Which biaxial strain in the (001) plane gives Si2GeC (P-4m2) the wanted density of states near the Fermi level?

For Si2GeC (P-4m2), the task is to find the biaxial strain in the (001) plane at which the density of states near the Fermi level comes to 0.240 states/eV per atom, give or take 0.005 states/eV per atom. The runs were done with PBE in VASP 6.6.1. One thing to be aware of is that the setting cannot be varied freely. Runs are possible at -2, -1, 0, +1 and +2 % and at no other values.

The first run, at +1 %, gives 0.168 states/eV per atom. That is too low, and one run alone does not tell which way to go, so the second run is at -1 %. It gives 0.221 states/eV per atom.

From the last two runs, a linear estimate gives about -1.7 %. Taking the nearest available setting, -2 %, the result is 0.238 states/eV per atom. That is close enough to 0.240 states/eV per atom, so no further runs were needed.